Among 11 crystals of space group I4/mmm that contain platinum, one with an elastic constant C44 of 80 GPa within 2 GPa is sought. Candidates are calculated one after another using EAM in LAMMPS 22 Jul 2025. The table below lists the mean nearest-neighbour distance of each candidate, taken from earlier calculations.

| candidate | mean nearest-neighbour distance (Å) |
|---|---|
| Fe12PdPt3 | 2.57 |
| Cu8Pt | 2.52 |
| Ni2PdPt | 2.60 |
| Al4Pt | 2.79 |
| NiCu2Pt | 2.53 |
| Ta8Pt | 2.85 |
| CuPt8 | 2.71 |
| Fe2PdPt5 | 2.69 |
| ZrPt8 | 2.76 |
| Cu3Pt2 | 2.57 |
| Pd2Pt3 | 2.75 |

Earlier calculations on crystals of space group I4/mmm that contain platinum indicate that mean nearest-neighbour distance and elastic constant C44 mostly move in opposite directions: a larger mean nearest-neighbour distance usually accompanies a lower elastic constant C44. The candidates are chosen accordingly.

The search begins with CuPt8, whose elastic constant C44 comes out as 92 GPa. Since the result is too high, Al4Pt is chosen next for its larger mean nearest-neighbour distance (2.79 Å). Its calculation yields 45 GPa. By a linear estimate, the target corresponds to a mean nearest-neighbour distance of about 2.73 Å. Pd2Pt3, whose mean nearest-neighbour distance of 2.75 Å is nearest among the remaining candidates, yields 81 GPa. This crystal is therefore the one sought, and the search ends.